# Finding the thickness of a film with (11-20) faces that gives GaP (wurtzite) a target ionisation energy

The aim is to find the thickness of a film with (11-20) faces at which GaP (wurtzite) has an ionisation energy of 5.79 eV (tolerance 0.03 eV). Calculations were run with PBEsol in VASP. The available settings are limited to 3.8, 7.7, 11.5 and 15.3 Å.

Run 1 is at 7.7 Å and gives 5.54 eV. As the result falls short of the target and one run cannot indicate the way to go, a further calculation is done at 15.3 Å, with a result of 5.27 eV.

The last step went the wrong way, so the next run is at 3.8 Å, on the other side. It gives 5.80 eV. The result falls within the tolerance, which completes the search.